**Searching among films with (11-20) faces that contain nitrogen for a wanted ionisation energy**

Which of 8 films with (11-20) faces that contain nitrogen has an ionisation energy of 6.33 eV, within 0.05 eV? To find out, the ionisation energy is calculated for one candidate at a time with HSE06@PBE in GPAW 26.7.0. The structures used here were not relaxed with the same method but had been relaxed beforehand with PBE.

Before the search begins, it helps to recall the band gap of each candidate, which earlier calculations have already provided. These values are given in the following table.

| candidate | crystal structure | film | band gap (eV) |
|---|---|---|---|
| Al5B5As2N8(11-20) | – | 7 Å, As at the surface | 2.424 |
| Ga5In10As11N4(11-20) | – | 11 Å, N at the surface | 0.354 |
| Al3B3SbN5(11-20) | – | 9 Å, Sb at the surface | 1.903 |
| Ga2PN(11-20) | – | 8 Å, N at the surface | 1.808 |
| ZnSiN2(11-20) | R3m | 6.1 Å | 2.712 |
| Ca2NF(11-20) | R-3m | 7.1 Å | 1.799 |
| GaAlN2(11-20) | P3m1 | 4.8 Å | 2.721 |
| MgGeN2(11-20) | P3m1 | 8.1 Å | 1.864 |

For films with (11-20) faces that contain nitrogen, earlier results suggest that the band gap and the ionisation energy tend to rise together: a larger band gap mostly comes with a higher ionisation energy. This guides the choice of candidates. The search begins with Ca2NF(11-20), which yields 3.59 eV. The result falls short of the target. We therefore choose GaAlN2(11-20), with its larger band gap of 2.721 eV, and the calculation gives 6.31 eV. With that, the search is over, since this crystal matches the target within the tolerance after two runs.